## Which of the crystals that contain titanium has the density I want?

Using SevenNet-0 in SevenNet, I searched 8 crystals that contain titanium for a density of 3.48 g/cm³, within 0.07 g/cm³, one calculation at a time.

The table gives the mean atomic mass of each candidate, which I knew beforehand:

| candidate | mean atomic mass (u) |
|---|---|
| Ti2NbN3 (C2/m) | 38 |
| ZrTi2CN2 (I4/mmm) | 38 |
| SrCaTi2O6 (I-42m) | 32 |
| HfTi3N4 (P4/mmm) | 47 |
| HfTi2MoO8 (C2/m) | 42 |
| TiAl2 (P-3m1) | 34 |
| RbLaTiNbO6 (F-43m) | 46 |
| Ti5Cr2N7 (C2/m) | 32 |

For crystals that contain titanium, earlier results show a clear tendency: a higher mean atomic mass mostly comes with a higher density. I let this guide the choice.

The search opens with RbLaTiNbO6, whose density turns out to be 5.88 g/cm³.

The value is too high, so the next candidate has a lower mean atomic mass: TiAl2, at 34 u, giving 3.46 g/cm³.

That value is what I was looking for, so the search ends with this crystal.